Task: find which of 12 crystals that contain sulfur has an elastic constant C12 of 59.7 GPa, within 2.0 GPa. The elastic constant C12 is calculated for one candidate at a time, with WC in SIESTA 5.4.2.

Earlier runs already give the mean nearest-neighbour distance for all candidates. See the table.

| candidate | mean nearest-neighbour distance (Å) |
|---|---|
| ZnCd3S4 (P-43m) | 2.421 |
| RbYS2 (R-3m) | 2.883 |
| Al2S3 (R-3c) | 2.385 |
| SrS2 (I4/mcm) | 2.450 |
| LaS (rock salt) | 2.917 |
| CuAsS2 (P3m1) | 2.320 |
| Sn2SeS3 (R-3m) | 2.620 |
| Mg3SO2 (P-3m1) | 2.261 |
| Cd3TeS2 (I-4m2) | 2.591 |
| ZnHgS2 (P6_3mc) | 2.395 |
| Cd2PbSe2S (P-3m1) | 2.831 |
| ZnS (P4_2/mnm) | 2.313 |

For crystals that contain sulfur, earlier results show a trend: those with a larger mean nearest-neighbour distance mostly have a lower elastic constant C12. The search uses this. Run 1 is ZnS. The elastic constant C12 comes out at 74.2 GPa. Too high, so we look for a larger mean nearest-neighbour distance. SrS2 has 2.450 Å. It gives 58.5 GPa. SrS2 meets the target with 58.5 GPa. The search took two runs.